Finding the number of layers that gives SnO (P4/nmm) a chosen minimum direct gap

At which number of layers does the minimum direct gap of SnO (P4/nmm) reach 1.885 eV, to within 0.070 eV? We answer this with rev-vdW-DF2 calculations in VASP 6.6.1. We can run the calculations at 1, 2, 3 and 5 layers, and at no other settings.

At 1 layer, the first result is 3.117 eV. Starting from an extreme setting gave a value that is too high. That leaves settings on one side only, and the next run, with 2 layers, gives 2.187 eV. We are closer, but not there yet. Going further, to 3 layers, gives 1.932 eV. This meets the target of 1.885 eV within the tolerance, so no further runs are needed. In total the search took three runs.